Searching crystals of two elements for a target band gap

We look for a crystal with a band gap of 0.80 eV, give or take 0.10 eV, among 14 crystals of two elements. The band gap is computed for one candidate after another, with LDA in GPAW. For the structures, we relied on a prior relaxation with r2SCAN+D3(BJ).

We already have the mean atomic mass for all candidates, as listed below.

```
candidate	structure	mean atomic mass (u)
SiS2	Ibam	30.7
P4S5	P2_1/m	31.6
CI4	C2/c	103.9
CO2	Cmce	14.7
ZrSe2	P2_1/c	83.1
TiS3	P2_1/m	36.0
NbS2	R-3m	52.3
TaSe2	P6_3/mmc	113.0
BeS	NiAs type	20.5
InTe	R3m	121.2
WS2	R3m	82.7
SiS2	CdI2 type	30.7
Te2C	rutile	89.1
ZrS2	P6_3mc	51.8
```

For crystals of two elements, earlier calculations suggest that the mean atomic mass and the band gap tend to move in opposite directions: a higher mean atomic mass mostly means a smaller band gap. That guides which candidate to try. The search begins with BeS. Its band gap is 1.37 eV. Being too high, this points towards a higher mean atomic mass. The candidate SiS2 (Ibam), with a mean atomic mass of 30.7 u, gives 2.53 eV. The step to SiS2 (Ibam) went against expectations and away from the target. The mean atomic mass alone does not decide the outcome, and we continue from here. Being too high, this points towards a higher mean atomic mass. The candidate NbS2, with a mean atomic mass of 52.3 u, gives 0.00 eV. The linear estimate from the last two results is a mean atomic mass of about 45.5 u. We take ZrS2, at 51.8 u the nearest one left, and get 0.86 eV. So this is the one, and no further candidates need checking.